**How to tune the maximum zone-centre phonon frequency without LO shift of PtS2 (CdI2 type) through the biaxial strain in the (0001) plane**

At which biaxial strain in the (0001) plane does the maximum zone-centre phonon frequency without LO shift of PtS2 (CdI2 type) reach 326.74 cm⁻¹? We allow a tolerance of 0.70 cm⁻¹ and find the answer with rev-vdW-DF2 calculations in Quantum ESPRESSO. It helps to know from the start that runs are possible only at -3.6, -2.4, -1.2 and 0 % and at no setting in between.

The search starts at -2.4 %, where the result is 336.01 cm⁻¹. The result is higher than we want, but one run cannot tell us the direction to take. We therefore make a second run at -3.6 %, which gives 340.13 cm⁻¹. The last two runs define a straight line, and that line reaches the target near +0.3 %. The closest setting on offer is 0 %. It gives 326.40 cm⁻¹. This is within the tolerance, so we stop. In total the search needed three runs.

For reference, here are all the runs from this example, listed in the order they were made.

```
strain (%)  max. phonon at Γ, no LO shift (cm⁻¹)
-2.4                                      336.01
-3.6                                      340.13
0                                         326.40
```